We ask at which pressure the mean nearest-neighbour distance of W3MoSe8 (P-6m2) reaches 2.507 Å within 0.001 Å, and answer this with PBE+D3(BJ) calculations in VASP 6.6.1. We compute this quantity only at 0, 2, 4 and 8 GPa.

The first run, at 0 GPa, gives 2.534 Å. So far the value is too high. The known trend that pressure usually brings the atoms closer together points toward 2 GPa, and the run there produces 2.526 Å.

Drawing a straight line through the two latest results places the target at about 6.7 GPa. At the nearest setting, 8 GPa, we find 2.507 Å. This run satisfies the tolerance and completes the search.